Target: a volume per atom of 11.917 Å³ for AlCu3 (Pmmn), with a tolerance of 0.020 Å³. We vary the biaxial strain in the (001) plane and calculate each case with r2SCAN in VASP 6.6.1. The settings we can actually compute are -3, -2, -1 and 0 %, and no others.

The first calculation is at 0 %, and it gives 12.059 Å³. The value so far is too high. Since stretching a crystal usually gives it more volume, the next setting to try is -2 %, and it gives 11.801 Å³. Fit a straight line to the last two results and the target lands at roughly -1.1 %. At -1 %, the nearest setting, we get 11.923 Å³. The result matches 11.917 Å³ within the tolerance, which ends the search after three runs.